**Setting the lattice parameter a of CoCu2 (I4/mmm) by varying the share of Cu replaced by Fe**

We search for the share of Cu replaced by Fe that sets the lattice parameter a of CoCu2 (I4/mmm) to 2.5318 Å within 0.0004 Å. Each run uses EAM in LAMMPS 22 Jul 2025. Calculations are available only at 0, 5.56, 10 and 25 %.

The first run, at 0 %, gives 2.5307 Å. At the edge of the available range, the first setting gives a value below the target. The search is thus restricted to one side. Setting 10 % is tried next and yields 2.5341 Å.

A linear estimate from the last two runs points to about 3.2 %. We run the closest available setting, 5.56 %. This yields 2.5320 Å. The result 2.5320 Å at 5.56 % lies within the tolerance. The search ends after three runs.